To find the strain along [100] under uniaxial stress at which HfSi2N4 (Cc) had a volume per atom of 10.498 Å³, within 0.010 Å³, a series of PET-OMAD-S calculations was run in UPET. Runs were possible at -3.6, -2.4, -1.2 and 0 % and at no intermediate or further settings.

The search began at 0 %, which gave 10.600 Å³. The result up to this point had been too high. As stretching a crystal usually gives it more volume, -1.2 % lay on the side that should correct this, and it gave 10.531 Å³.

Continuing in the same direction as the last step, a run at -2.4 % gave 10.459 Å³. For -2.4 % and -1.2 %, two neighbouring settings, the results enclosed the target of 10.498 Å³ without either coming within the tolerance. I therefore recorded -1.2 % as the closest, with 10.531 Å³. Along a straight line between the two results, the target was reached at about -1.8 %.